Which of 9 crystals that contain silicon has a volume per atom of 11.20 Å³, to within 0.30 Å³? To answer this, the volume per atom is calculated for one candidate at a time, with PBE in VASP. The mean atomic mass of each candidate is known already. The values are these:

```
candidate,mean atomic mass (u)
Mn2CrSi6 (C222),36.71
Nb4FeSi2Ge (I4/mcm),69.53
Hf2SiC (Pmm2),99.27
SrCo6Si6 (Ibam),46.90
HfSi2SnS8 (Pmmm),50.82
HfTaIn2Si2 (P-3m1),107.54
Hf3Rh3Si2Ge (P-6),108.11
VSiC2 (Pm),25.76
NiPdSiGe (P2_1/m),66.46
```

Within crystals that contain silicon, earlier calculations suggest that a higher mean atomic mass usually comes with a larger volume per atom. That tendency guides which candidate is tried next.

The first candidate is NiPdSiGe, whose volume per atom comes out as 14.47 Å³. Since the value exceeds the target, the next candidate should have a lower mean atomic mass. This is VSiC2, at 25.76 u, which yields 11.10 Å³. The result fits the target, so this is the crystal in question. In all, two runs were made.